Finding the pressure at which YPtSb (half-Heusler) reaches a given density

The task is to determine at which pressure the density of YPtSb (half-Heusler) comes to 9.668 g/cm³ within 0.008 g/cm³. Each run is a PBEsol calculation in CP2K. Runs are available only at 0, 0.5, 1, 1.5 and 2 GPa, and no intermediate settings may be used.

A first calculation at 0.5 GPa yields 9.545 g/cm³.
At this stage the value is too low. It is known that pressure raises the density, and so the setting 1 GPa should bring the value closer to the target. The run gives 9.587 g/cm³.
If the last two results are joined by a straight line, the target falls at about 1.96 GPa. We calculate at 2 GPa, the available setting nearest to it, and get 9.670 g/cm³.
This is within the tolerance of the target, so the search ends here.